## Searching crystals that contain zirconium for a given mean nearest-neighbour distance

The task is to pick, from 11 crystals that contain zirconium, a crystal whose mean nearest-neighbour distance is 2.0972 Å, within 0.0300 Å. The mean nearest-neighbour distance is computed with PBEsol in VASP, one candidate after another.

For each candidate, the known mean atomic mass is given in the following table.

```
candidate            mean atomic mass (u)
Zr3Hf3O2 (P312)                    105.14
SrZr2SnO6 (Amm2)                    48.48
BaZrO3 (I4/mcm)                     55.31
Zr3V2N5 (Immm)                      44.56
ZrCuSi2 (P4/nmm)                    52.73
Zr5SiSn3 (P6_3/mcm)                 93.37
ZrSi2C3 (I-4m2)                     30.57
Zr2AlN3 (I4/mmm)                    41.91
ScZrGaAu (F-43m)                   100.72
Sr2ZrSnO6 (Fm-3m)                   48.12
CsRbZrCl6 (F-43m)                   58.03
```

In crystals that contain zirconium, the mean atomic mass and mean nearest-neighbour distance have tended to move together in earlier results: a higher mean atomic mass mostly means a larger mean nearest-neighbour distance. That guides the search.

1. For the first calculation I took Sr2ZrSnO6. The result is 2.2124 Å.
2. The value is above the target. A crystal with a lower mean atomic mass is needed, so I took Zr2AlN3 (mean atomic mass of 41.91 u), and it gives 2.1155 Å.

That is within tolerance, so this crystal is the answer to the search.